The question here is which pressure gives AlB2N3 (Cm) a volume per atom of 8.553 Å³, within 0.030 Å³. I calculated it with LDA in CP2K. I have 0, 3, 6 and 12 GPa to choose from when setting up runs, and nothing in between.

I began with 6 GPa and got 8.390 Å³. The result so far is too low. Since pressure lowers the volume per atom, I moved to 3 GPa, which gives 8.539 Å³. The target of 8.553 Å³ is met within the tolerance, and the search stops.